Here the aim was a volume per atom of 10.84 Å³, within 0.40 Å³, among 11 crystals that contain zirconium. Each candidate was calculated in turn at the PET-OMAD-S level in UPET. The mean atomic mass of each candidate is already known and listed below.

| candidate | mean atomic mass (u) |
|---|---|
| ZrHf2C2N (P-3m1) | 81.04 |
| ZrN (WC type) | 52.62 |
| Zr4CN3 (Pm-3m) | 52.37 |
| Zr2TiB6 (R-3m) | 32.80 |
| ZrTi3Nb2N6 (P3m1) | 42.06 |
| ZrTi2C3 (I4/mmm) | 37.17 |
| MgZr3Si4 (Imm2) | 51.29 |
| ZrMoN2 (R-3m) | 53.80 |
| BaSrZrSnO6 (F-43m) | 53.09 |
| Zr4AgAu (P4/mmm) | 111.62 |
| ZrHf3Ga2 (Fmm2) | 127.69 |

Earlier results for crystals that contain zirconium show that those with a higher mean atomic mass mostly have a larger volume per atom, and this trend guided the choice of candidates.

The first candidate, BaSrZrSnO6, gives a volume per atom of 14.00 Å³.

Being too high, the value calls for a lower mean atomic mass. For Zr2TiB6, with 32.80 u, the result is 9.56 Å³.

Assuming a linear relation between the last two points, the target corresponds to a mean atomic mass of roughly 38.65 u. Among the candidates left, ZrTi2C3 is closest at 37.17 u, and it yields 10.95 Å³.

Since its value matches the target of 10.84 Å³ within the tolerance, this crystal is the one that was looked for.